Picking one of the crystals that contain oxygen by its band gap

We look for a crystal with a band gap of 3.9 eV, within 0.2 eV. There are 11 crystals that contain oxygen to choose from. Each candidate is calculated on its own, with PBE in CP2K. For each candidate, the formation energy is known from earlier work. Here are the values.

```
candidate             structure  formation energy (eV/atom)
Sr2ZrHfO6                P4/mcc                       −3.37
Sr2HfRuO6                  C2/m                       −2.62
Zr2HfSi2PbO12                C2                       −2.58
Ca2HfRuO6                  C2/m                       −2.59
LiWO3          cubic perovskite                       −2.13
Zr3GeO8                   I-42m                       −2.96
YAl3O6                       R3                       −3.07
MgO2                     rutile                       −0.83
MoSeO6                   P4/mmm                       −0.75
NbCuO3                      R3c                       −1.87
MgZn4CdO6                  P3m1                       −1.51
```

Earlier results for crystals that contain oxygen show a pattern. Those with a higher formation energy mostly have a smaller band gap. This guides our choice.

We start with MgZn4CdO6. Its band gap comes out as 0.3 eV.

This is too low. So we pick a crystal with a lower formation energy: YAl3O6, with −3.07 eV/atom. It gives 4.9 eV.

A linear estimate from the last two results gives a formation energy of about −2.73 eV/atom. Among the crystals left, Sr2HfRuO6 is nearest, at −2.62 eV/atom. It gives 0.0 eV.

The linear estimate for the formation energy is about −2.98 eV/atom. No crystal left matches it exactly. Zr3GeO8 comes closest with −2.96 eV/atom and gives 4.0 eV.

This matches the target of 3.9 eV. The search ends here.